The aim is to find the biaxial strain in the (001) plane at which the volume per atom of CaMgAsI (Pmm2) reaches 36.053 Å³, within 0.010 Å³. Calculations with PBE+D3 in VASP are used to answer this. The choice is limited to 0, +0.5, +1 and +1.5 %, because runs were possible only at these settings.

The search begins at +0.5 %, and the result there is 35.882 Å³. Up to this point the value was too low. It is known that stretching a crystal usually gives it more volume, so the search moved to +1 % and obtained 35.974 Å³. A linear estimate based on the last two runs points to about +1.43 %. We therefore run at +1.5 %, the closest available setting, and obtain 36.057 Å³. This meets the target within the tolerance, which ended the search.